This search asks which biaxial strain in the (001) plane gives WMoSe2S2 (Pm) a density of 7.563 g/cm³, to within 0.010 g/cm³. Each step is a PET-OMat-S+D3(BJ) calculation in UPET. We can compute the crystal only at -1.5, -1, -0.5 and 0 %.

A first calculation at 0 % yields 7.422 g/cm³. The current value is too low. It is known that stretching a crystal usually lowers its density, so the search shifts to -1 % and finds 7.531 g/cm³. A straight line through the last two runs reaches the target at about -1.29 %. The nearest available setting is -1.5 %, and it gives 7.585 g/cm³. The target of 7.563 g/cm³ lies between the results for -1.5 % and -1 %, two neighbouring settings, yet neither result falls within the tolerance. The closer one is -1.5 %, with 7.585 g/cm³. A straight line between the two results reaches the target at about -1.30 %.

Here are all the runs, in the order they were made.

| strain (%) | density (g/cm³) |
|---|---|
| 0 | 7.422 |
| -1 | 7.531 |
| -1.5 | 7.585 |